Here we search 12 crystals that contain tantalum for one whose volume per atom comes to 12.1 Å³ within 0.7 Å³. Calculations with PBE in VASP are run for one candidate at a time. The mean atomic mass is already known for every candidate and is listed in the table below.

\begin{tabular}{lr}
\hline
candidate & mean atomic mass (u) \\
\hline
Ta2NbO3 (R-3m) & 83.80 \\
BaTa3 (Cu3Au type) & 170.04 \\
TaBr (CsCl type) & 130.43 \\
TaSb (rock salt) & 151.35 \\
TaN2 (P6/mmm) & 69.65 \\
TaV (CsCl type) & 115.95 \\
TaW2Ge3 (P-4m2) & 127.75 \\
TaAg2Br6 (Fm-3m) & 97.35 \\
TaBiO (C2/m) & 135.31 \\
TaPbO4 (P4/mmm) & 75.36 \\
TaPb (zinc blende) & 194.07 \\
Ta5F2 (P4/mmm) & 134.68 \\
\hline
\end{tabular}

Our choice was guided by earlier results for crystals that contain tantalum, which show that those with a higher mean atomic mass mostly also have a larger volume per atom.

We begin the search with TaW2Ge3 and obtain a volume per atom of 17.4 Å³.

The result is above the target. Following the rule of thumb, we turn to a lower mean atomic mass and try TaAg2Br6 (97.35 u), which gives 30.5 Å³.

With TaAg2Br6, the value went the wrong way, contrary to what the rule of thumb suggests. Evidently the mean atomic mass alone does not decide the outcome. We carry on. Since we are above the target, we look for a lower mean atomic mass. For TaPbO4 it is 75.36 u, and the result is 11.9 Å³.

This crystal fulfils the target of 12.1 Å³. It is the one we were looking for, found after three runs.